The pressure that brings the band gap of Ti2Si3C5 (P3m1) to 1.185 eV ± 0.006 eV is sought, using PBE in CP2K 2026.2. All structures had been relaxed with PBEsol before these calculations. Calculations can be set up at 0, 5, 10 and 20 GPa and at no other settings.

The search begins at 0 GPa, with a result of 1.216 eV.

The first run already used a setting at the end of the range, and its value came out too high. That leaves only the settings on one side of it, so the next run uses 10 GPa. It gives 1.151 eV.

A straight line through the last two runs reaches the target near 4.8 GPa. The nearest available setting, 5 GPa, gives 1.186 eV.

That meets the target within the tolerance. The search stops here after three runs.

The following table summarizes each run in the sequence in which it was carried out.

```
pressure (GPa)  band gap (eV)
0                       1.216
10                      1.151
5                       1.186
```